### Which of the magnesium interstitials has the wanted defect formation energy

We now ask which of 10 magnesium interstitials has a defect formation energy of 1.60 eV, within 0.06 eV. The defect formation energy is calculated with r2SCAN in VASP, one candidate at a time. Earlier calculations provide the maximum shift of a host atom of every candidate, which we collect here.

```
candidate,crystal structure,defect,max. shift of a host atom (Å)
LaMg2,cubic Laves,"Mg interstitial, cell of 25 atoms",1.3
Mg14AgSb,P-6m2,"Mg interstitial, cell of 33 atoms",2.2
MgZnAg6,P4/mmm,"Mg interstitial, cell of 33 atoms",2.8
Mg2Cd3Te5,R3m,"Mg interstitial, cell of 31 atoms",2.1
MgZnO2,Pmc2_1,"Mg interstitial, cell of 33 atoms",1.1
MgTiO3,C2/m,"Mg interstitial, cell of 31 atoms",0.8
MgSe2O5,Pbcn,"Mg interstitial, cell of 33 atoms",1.3
SrMg2Bi2,P-3m1,"Mg interstitial, cell of 31 atoms",0.1
MgZnCd4Se6,Cm,"Mg interstitial, cell of 37 atoms",3.2
MgS,rock salt,"Mg interstitial, cell of 55 atoms",0.4
```

The choice is guided by what earlier results show for magnesium interstitials. Within this group, a larger maximum shift of a host atom mostly comes with a lower defect formation energy. We start the search with the Mg interstitial in MgS and obtain 5.77 eV. This is too high, so we turn to a crystal with a larger maximum shift of a host atom: the Mg interstitial in MgZnAg6, whose maximum shift of a host atom is 2.8 Å. It gives 1.28 eV. This is too low, so we turn to a crystal with a smaller maximum shift of a host atom: the Mg interstitial in Mg14AgSb, whose maximum shift of a host atom is 2.2 Å. It gives 1.36 eV. The result is below the target. We therefore choose a candidate with a smaller maximum shift of a host atom, namely the Mg interstitial in Mg2Cd3Te5 at 2.1 Å, and obtain 1.57 eV. That matches the target of 1.60 eV, so this is the crystal we wanted, and the search is complete after four runs.